Calculations with PET-OMat-S in UPET are used to determine the pressure at which TiAl (P4/mmm) attains a lattice parameter c of 3.975 Å, to within 0.004 Å. The calculations, however, can be carried out only at the settings 0, 2, 4, 6 and 8 GPa, and the answer must therefore be sought among these values.

At 0 GPa, the starting point, the result is 4.050 Å. It is known that pressure usually shortens the lattice parameters. With the current value too high, this fixes the side on which the search must continue, and the run with 4 GPa returned 4.000 Å. Taking the last two results as lying on a straight line gives an estimate of about 6.0 GPa for the target. The closest setting available is 6 GPa, where the calculation gives 3.978 Å. This lies within the tolerance, and the search ends here.